Matching a target density within a set of crystals of space group C2/m

Which of 13 crystals of space group C2/m has a density of 7.2 g/cm³, to within 0.3 g/cm³? To answer this, the density is calculated candidate by candidate with PET-OMAD-S, using UPET. To guide the search, we use the mean atomic mass, which is known for each candidate and is shown below.

```
candidate,mean atomic mass (u)
Ta2NbW2C5,88.3
TiMo2S4,52.6
TiNbN2,42.2
Pb2TeSe,155.2
WGeSn,125.1
Hf3Nb2N5,79.1
Y2Sc2GaN5,40.7
BaMg2SbAs,76.5
Li2HfO3,40.1
Nb4C3N2,48.4
Hf2TiN3,74.5
V2ZnCdO7,35.6
Al2O3,20.4
```

Earlier results for crystals of space group C2/m show that those with a higher mean atomic mass mostly also have a higher density, and this guides the choice of the next candidate.

As the first candidate we take V2ZnCdO7. Its density comes out at 4.6 g/cm³.

To raise the value toward the target, a crystal with a higher mean atomic mass is chosen next: Hf2TiN3, at 74.5 u, which gives 11.5 g/cm³.

By a straight line through the last two results, the target lies near a mean atomic mass of 50.3 u. Nb4C3N2 comes closest among the rest (48.4 u) and gives 7.0 g/cm³.

This lies within the tolerance around the target of 7.2 g/cm³, so this crystal is the one sought, found after three runs.